**Setting strain along [001] under uniaxial stress so that Zn2Al5Cu3 (Cm) has the wanted volume per atom**

Which strain along [001] under uniaxial stress gives Zn2Al5Cu3 (Cm) a volume per atom of 14.607 Å³, within 0.010 Å³? Each run is a PET-OMAD-S calculation in UPET 0.3.1. Calculations can be done at -2.4, -1.2, 0, +1.2 and +2.4 % only.

Run 1 at 0 % yields 14.505 Å³. So far the result is too low. Because stretching a crystal usually gives it more volume, the search moves to +2.4 %. The result there is 14.635 Å³. The results at 0 % and +2.4 % lie on either side of the target. +1.2 % lies between them and gives 14.570 Å³. No available setting is within the tolerance. Between the neighbouring settings +1.2 % and +2.4 % the result passes 14.607 Å³, but neither value is near enough. +2.4 % is closer and gives 14.635 Å³. Drawing a straight line between the two results gives about +1.9 % as the crossing point.